Goal: find the pressure at which Au (fcc) has an elastic constant C44 of 55 GPa (±1 GPa). All runs used PBEsol in VASP. Runs are only available at 0, 3, 6 and 12 GPa.

At 0 GPa the result is 35 GPa. 6 GPa comes next, because the first run sat at the limit of the settings and fell short, leaving only one side. It gives 45 GPa. A straight line through the last two runs reaches the target at about 12.0 GPa. The nearest available setting is 12 GPa, which gives 55 GPa. This is within the tolerance, and the search is done.